What pressure brings the lattice parameter c of SrZnOsO4 (I4mm) to 12.4231 Å? We accept anything within 0.0100 Å and find it with PBEsol calculations in the unnamed plane-wave code. Keep in mind that runs are possible only at 0, 1.5, 3 and 6 GPa, and at no other setting.

At 0 GPa, our first calculation comes out at 12.5521 Å.

Here the physics tells us where to go: pressure usually shortens the lattice parameters. Our value is too high, so we step to 3 GPa and get 12.4161 Å. That is within the tolerance, and the search stops after two runs.